# Maximum atomic spin moment of CoCu2SiS4 (I-42m) as a function of pressure

The task is to determine the pressure at which the maximum atomic spin moment of CoCu2SiS4 (I-42m) reaches 2.33 μB, within 0.01 μB. This is addressed by calculations with HSE06 in VASP 6.6.1. Prior to these calculations, all structures were relaxed with PBEsol. Only the following settings can be evaluated: 0, 2.5, 5 and 10 GPa.

The first run, at 0 GPa, gives 2.44 μB. The opening run was placed at the end of the range and returned a value above the target. This leaves candidate settings on one side only. The run at 2.5 GPa follows and yields 2.42 μB.

Moving in the same direction, a run is made at 5 GPa, since the previous step fell short. It gives 2.39 μB. Drawing a straight line through the two most recent results gives an estimate of about 10.0 GPa. At 10 GPa, the nearest setting available, the value is 2.33 μB. The result agrees with the target of 2.33 μB within the tolerance, so no further runs are needed.